Screening crystals that contain germanium by Debye temperature

This section describes a search over 12 crystals that contain germanium. The target is a Debye temperature of 326.03 K, with a tolerance of 10.00 K, and each Debye temperature is computed with PET-OMAD-S in UPET, one candidate at a time. The candidates and their mean nearest-neighbour distance, as known from earlier calculations, are these:

```
candidate      structure  mean nearest-neighbour distance (Å)
ZrGeO4            I4_1/a                                 1.84
Si6Ge5Sn              Cm                                 2.39
Pt6SiGe2             P-6                                 2.46
HfPtGe      half-Heusler                                 2.64
SiGe11                Cm                                 2.44
W4SiGe7             Imm2                                 2.65
SiGe2           I4_1/amd                                 2.40
ScNbGe2Te8            Cm                                 2.74
BaGe2          CdI2 type                                 2.82
Ge4SnTe2S3           R3m                                 2.72
Si22GeSn              P1                                 2.36
SrLi2GeS4          I-42m                                 2.38
```

In crystals that contain germanium, as earlier results show, the Debye temperature mostly decreases as the mean nearest-neighbour distance becomes larger. This served as our guide in the search.

The search begins with HfPtGe. Its Debye temperature is 265.59 K. To bring the value up, we take Pt6SiGe2, which has a smaller mean nearest-neighbour distance (2.46 Å). This gives 196.88 K. Here the result for Pt6SiGe2 went against the trend in mean nearest-neighbour distance, moving away from the target. We take this into account and continue. Since the value is too low, the next choice is Si22GeSn, with a smaller mean nearest-neighbour distance of 2.36 Å. Its result is 500.56 K. Since the value is too high, the next choice is SiGe11, with a larger mean nearest-neighbour distance of 2.44 Å. Its result is 329.94 K. This crystal is the one the search was after. Finding it took four runs in total.